# Screening crystals with the cubic perovskite structure for a given elastic constant C44

Which of 12 crystals with the cubic perovskite structure has an elastic constant C44 of 90.1 GPa, within 6.0 GPa? The elastic constant C44 is calculated with r2SCAN in VASP 6.6.1, one candidate at a time.

Table of formation energies for the candidates, taken from earlier calculations:

```
candidate,formation energy (eV/atom)
SrTiO3,-3.50
NbPbO3,-2.22
RbPbBr3,-1.53
NaSbO3,-1.72
CsNbO3,-2.52
BaSiO3,-2.77
SrZrO3,-3.60
KNiF3,-2.66
PbTiO3,-2.56
BaPbO3,-1.93
CsSnI3,-1.18
BaGeO3,-2.36
```

In earlier results for crystals with the cubic perovskite structure, a lower elastic constant C44 was mostly found together with a higher formation energy. This steers the choice.

Began with SrTiO3 and got 122.0 GPa.

Result above target. Next candidate BaSiO3, whose formation energy of -2.77 eV/atom is higher. It gives 229.4 GPa.

This went the wrong way. BaSiO3 does not follow the rule, so there is more to it than the formation energy. Search continues. Since the last result is too high, tried CsSnI3 (a higher formation energy, -1.18 eV/atom) and got 5.1 GPa.

Linear estimate from the last two results: target near a formation energy of -1.78 eV/atom. Closest remaining candidate is NaSbO3 (-1.72 eV/atom). Result: 93.7 GPa.

This is the crystal sought (target 90.1 GPa). Search stopped after four runs.